At which thickness of a film with (100) faces does the work function of HfSi (Pnma) reach 3.231 eV, within 0.020 eV? Calculations with rev-vdW-DF2 in VASP answer this. All crystal structures had been relaxed with PBEsol before these calculations. The possible settings are 3.4, 6.8, 10.2 and 13.7 Å, and no others.

A first calculation at 3.4 Å yields 3.486 eV. Since the first run was already at an end of the range and came out too high, all remaining settings lie on one side. 6.8 Å is next and gives 3.234 eV. The target, 3.231 eV, is met within tolerance, and the search ends.